# Locating a prescribed density of states near the Fermi level within crystals of space group Pmma

The aim is to find, among 11 crystals of space group Pmma, one with a density of states near the Fermi level of 0.578 states/eV per atom, within 0.020 states/eV per atom. Candidates are calculated one after the other with r2SCAN in VASP. Known values of the mean nearest-neighbour distance, from previous calculations, for all candidates:

```json
[
  {"candidate": "ZrHfN2", "mean nearest-neighbour distance (Å)": 2.276},
  {"candidate": "PtMo", "mean nearest-neighbour distance (Å)": 2.731},
  {"candidate": "CoW", "mean nearest-neighbour distance (Å)": 2.577},
  {"candidate": "NbWCO", "mean nearest-neighbour distance (Å)": 2.114},
  {"candidate": "HfPtSi2", "mean nearest-neighbour distance (Å)": 2.545},
  {"candidate": "LiNb", "mean nearest-neighbour distance (Å)": 2.629},
  {"candidate": "IrW", "mean nearest-neighbour distance (Å)": 2.726},
  {"candidate": "ZrTaN2", "mean nearest-neighbour distance (Å)": 2.242},
  {"candidate": "HfNi2Si", "mean nearest-neighbour distance (Å)": 2.426},
  {"candidate": "NbCd", "mean nearest-neighbour distance (Å)": 2.814},
  {"candidate": "VPt", "mean nearest-neighbour distance (Å)": 2.666}
]
```

Previous results on crystals of space group Pmma indicate that the density of states near the Fermi level is mostly higher when the mean nearest-neighbour distance is larger. This trend directs the search.

For HfPtSi2, the first candidate, the density of states near the Fermi level is 0.431 states/eV per atom. The value is too low. The candidate IrW has a larger mean nearest-neighbour distance, 2.726 Å, and its result is 0.590 states/eV per atom. With this result inside the tolerance, the crystal is identified and the search is complete after two runs.